# Searching crystals of space group Cmmm for a chosen band gap

This search goes through 9 crystals of space group Cmmm to find a band gap of 7.42 eV, within 0.10 eV. One candidate is calculated at a time, using evGW0@r2SCAN in VASP 6.6.1. Relaxation of the structures was done earlier, using r2SCAN. The known mean atomic masses of the candidates are listed below.

```
candidate  mean atomic mass (u)
Hf3TiO8                    59.3
Si3SnO8                    27.6
Hf3GeO8                    61.3
ZrHf3O8                    62.9
Hf3SnO8                    65.2
Si3GeO8                    23.7
TiSi3O8                    21.7
BiSbSeO2                   88.3
HfGeO4                     52.5
```

In crystals of space group Cmmm, as earlier results show, the band gap mostly falls as the mean atomic mass rises: a higher mean atomic mass goes with a smaller band gap. This guides the search.

1. The first candidate is Hf3SnO8. Its band gap comes out as 3.76 eV.
2. The value lies below the target, so the next candidate needs a lower mean atomic mass. Si3GeO8, with 23.7 u, gives 7.38 eV.

This is the crystal the search was aiming for.